# Finding a crystal with a set minimum direct gap among crystals of space group P3m1

We searched 8 crystals of space group P3m1 for one with a minimum direct gap of 0.91 eV (within 0.05 eV). Candidates were calculated one after another with PBE+D3(BJ) in VASP. The table below lists the formation energy of each candidate, taken from earlier calculations.

<table>
<tr><th>candidate</th><th>formation energy (eV/atom)</th></tr>
<tr><td>Al4Se3S</td><td>-0.7127</td></tr>
<tr><td>Hf2Sn2SeS7</td><td>-1.0831</td></tr>
<tr><td>Li4I3Cl</td><td>-1.5279</td></tr>
<tr><td>Sn2I3Br</td><td>-0.8641</td></tr>
<tr><td>TiSn4Se2S8</td><td>-0.6369</td></tr>
<tr><td>HfSn4Se2S8</td><td>-0.7193</td></tr>
<tr><td>Mo2Te3Se</td><td>-0.3544</td></tr>
<tr><td>ZrSn4Se2S8</td><td>-0.7144</td></tr>
</table>

We used a trend from earlier results for crystals of space group P3m1: those with a higher formation energy mostly have a smaller minimum direct gap.

We started with HfSn4Se2S8, which gave 1.11 eV. Too high. The next candidate, Al4Se3S, had a higher formation energy of -0.7127 eV/atom and came out at 2.22 eV. The result of Al4Se3S moved away from the target despite its formation energy, so the rule of thumb did not hold here. We continued. Since the result was too high, we chose Mo2Te3Se, with a higher formation energy (-0.3544 eV/atom). Its result was 0.92 eV. This crystal met 0.91 eV, which ended the search after three runs.